At which strain along [100] under uniaxial stress does the band gap of NaLuC4 (Cm) come to 2.27 eV, within 0.01 eV? This is determined here by calculations with PBE, carried out in GPAW 26.7.0. The geometries of the crystals come from an earlier relaxation with PBEsol. Runs can be performed at -2, -1, 0, +1 and +2 %, and at no settings in between.

Starting from -1 %, the first result is 2.12 eV.

To learn which way the value moves, a second run is made at +1 %, since the result so far is too low. This run gives 2.27 eV.

That value is close enough to the target of 2.27 eV, and no further runs are needed.